Here is the question. Which of these 13 crystals that contain gallium has a minimum direct gap of 3.82 eV, within 0.10 eV? We calculate the minimum direct gap one candidate at a time, with HSE06@PBE in GPAW. The atoms were not relaxed in these runs. That step had been done before, with PBEsol. One thing is known in advance: the mean atomic mass. This table gives it for each candidate.

```
candidate          mean atomic mass (u)
KGaSnO4 (P6_3)                    41.65
AlGa3Sb4 (P-4m2)                  90.40
GaBTeO2 (Cc)                      48.03
GaAgSeS (Cc)                      72.16
LaGa2BiO6 (P-3m1)                 58.33
GaInN2 (R-3m)                     53.14
AlGa2As3 (Cm)                     65.20
GaAlP2 (Pmc2_1)                   39.66
AlGaInN3 (P2_1)                   42.26
AlGa2InO6 (P-3m1)                 37.72
Ga3AsP2 (I-4m2)                   57.67
Ga5SbP4 (I-4)                     59.43
LuGa2InO6 (P-3m1)                 52.52
```

For crystals that contain gallium, a higher mean atomic mass mostly goes with a smaller minimum direct gap. That is what earlier results show. So it guides which candidate we pick.

We calculate Ga5SbP4 first and get 2.24 eV. We fell short. So we pick AlGa2InO6, which has a lower mean atomic mass of 37.72 u. The result is 3.85 eV. That result falls inside the tolerance. The search ends here with this crystal, after two runs.